We searched 11 crystals of space group Pm-3m that contain nitrogen for one with a shear modulus of 134.95 GPa, within 5.00 GPa, computing the shear modulus of each candidate in turn with PET-MAD-S 1.6 in UPET 0.3.1.

For each candidate the mean nearest-neighbour distance is already known from earlier calculations:

```
candidate  mean nearest-neighbour distance (Å)
Sc3AgN                                  2.3774
ScIn3N4                                 2.3066
Sc3TiN4                                 2.2098
Y3MgN                                   2.6359
In4CN3                                  2.3440
Sc3ZrN4                                 2.2556
Hf3CdN4                                 2.2825
Sr3SbN                                  2.8033
Sc3HfN4                                 2.2456
Ti3InN4                                 2.1800
Zr4CN3                                  2.3128
```

For crystals of space group Pm-3m that contain nitrogen, earlier results show a lower shear modulus mostly where the mean nearest-neighbour distance is larger, so this trend guides the search. The search began with ScIn3N4, with a result of 112.71 GPa. The result is under the target, so the next choice was Sc3TiN4, with its smaller mean nearest-neighbour distance of 2.2098 Å. It gives 178.04 GPa. A straight line through the last two results puts the target at a mean nearest-neighbour distance of about 2.2736 Å. Of the remaining candidates, Hf3CdN4 (2.2825 Å) comes nearest, and it gives 142.63 GPa. Taken together, the results so far and the rule guiding the search place the wanted crystal at a mean nearest-neighbour distance between 2.2825 Å and 2.3066 Å, but none of the remaining untried candidates falls in that range. The closest result was that of Hf3CdN4, at 142.63 GPa, so the search ends here after three runs without a match.